The aim is to find the share of Si replaced by Ge at which the formation energy of Ta2PtWSi4 (Pm) reaches 0.05 eV/atom, within 0.01 eV/atom. Calculations with PET-OMat-S in UPET are used to answer this. At settings other than 0, 25, 50, 75 and 100 %, no runs could be done.

At 50 %, the first calculation gives −0.07 eV/atom. The value is too low. Since a single run does not show the direction, a second run follows at 75 %, giving −0.02 eV/atom. This moved toward the target without reaching it, so we go further to 100 %, which gives 0.05 eV/atom. This meets the target within the tolerance, which ended the search.